The search covers 12 crystals that contain copper and looks for a transverse speed of sound of 1.9 km/s ± 0.1 km/s. Each candidate gets its own MACE-MPA-0 calculation in MACE 0.3.16.

The table lists the mean nearest-neighbour distance of every candidate, taken from earlier calculations.

```
candidate       structure  mean nearest-neighbour distance (Å)
Al2InCuO4           P-6m2                               1.9644
InCuSnBi             P3m1                               2.8192
CoCuPt               P3m1                               2.5680
Cu2Mo              P6/mmm                               2.4678
Ti5Cu3             P4/mmm                               2.7012
ScInCu2O4            C2/m                               1.9286
TiAlCuRh             P4mm                               2.5915
Ta2Al3Cu             R-3m                               2.6095
Ti3CuAgP6TeO24         R3                               1.6386
In3CoCu              P3m1                               2.6543
TiCu2AgMo            I4mm                               2.7127
Y6FeCu3               P-6                               2.8155
```

Earlier results for crystals that contain copper show a trend: as the mean nearest-neighbour distance grows, the transverse speed of sound mostly falls. This trend steers the choice of the next candidate. The search begins with Ti5Cu3, whose transverse speed of sound is 2.8 km/s. That is too high, so the next candidate has a larger mean nearest-neighbour distance: InCuSnBi, at 2.8192 Å. It gives 1.1 km/s. By a straight line through the last two results, the target lies near a mean nearest-neighbour distance of 2.7637 Å. Closest among those left is TiCu2AgMo with 2.7127 Å, and it gives 2.1 km/s. The value is too high. Next comes Y6FeCu3, with a larger mean nearest-neighbour distance of 2.8155 Å, and it gives 1.9 km/s. This crystal is the one the search looks for, and the search ends after four runs.